Selection by Grüneisen parameter among crystals that contain arsenic

The task is to find which of 11 crystals that contain arsenic has a Grüneisen parameter of 0.65, within 0.04. The Grüneisen parameter is calculated for one candidate at a time with PBEsol in VASP.

For each candidate, the formation energy is available from earlier work and is summarised here.

| candidate | structure | formation energy (eV/atom) |
|---|---|---|
| TaSiAs | P4/nmm | -0.585 |
| AlGa2SbAs2 | I-4m2 | -0.263 |
| PbAs2O6 | P-31m | -1.385 |
| PdPt3As8 | R-3 | -0.503 |
| B3SbAs2 | I-4m2 | 0.159 |
| NbAs2 | C2/m | -0.593 |
| Ga4AsP3 | P-43m | -0.377 |
| Al2GaSbAs2 | I-4m2 | -0.253 |
| Ba2Mg4SbAs3 | Cm | -0.899 |
| Al3As2P | I-4m2 | -0.474 |
| Ga3AlAs4 | R3m | -0.343 |

Previous results for crystals that contain arsenic point to an opposing tendency, namely that a higher formation energy mostly accompanies a smaller Grüneisen parameter. This informs the choice. Starting with NbAs2, the result was 1.31. The value lies above the target. The next calculation was for Al2GaSbAs2, which has a higher formation energy (-0.253 eV/atom), and the result was 0.60. A linear estimate from the last two results placed the target at a formation energy of about -0.277 eV/atom. The nearest candidate left was AlGa2SbAs2 (-0.263 eV/atom), which gave 0.66. This identifies the crystal in question, and no further candidates were examined.